### Finding the biaxial strain in the (0001) plane that gives KZnSb (P-6m2) a target density

We search for the biaxial strain in the (0001) plane that brings the density of KZnSb (P-6m2) to 3.95 g/cm³ within 0.02 g/cm³, using PBEsol in GPAW 26.7.0. Runs are available at 0, +1.5, +3 and +4.5 % and at no other setting.

The search begins at 0 %, which gives 4.09 g/cm³. With the value too high, the study turns to the side that the physics favours, because stretching a crystal usually lowers its density. It runs +1.5 % and obtains 3.99 g/cm³. The step helps but not enough. A run further on, at +4.5 %, returns 3.80 g/cm³. Because +1.5 % and +4.5 % give values on either side of the target, we calculate at +3 %, between them. It gives 3.89 g/cm³. Settings +1.5 % and +3 % are neighbours, and their results enclose the target of 3.95 g/cm³. Neither result lies within the tolerance, so the search stops without a match. The nearest result belongs to +1.5 % (3.99 g/cm³), and a straight line between the two reaches 3.95 g/cm³ at roughly +2.1 %.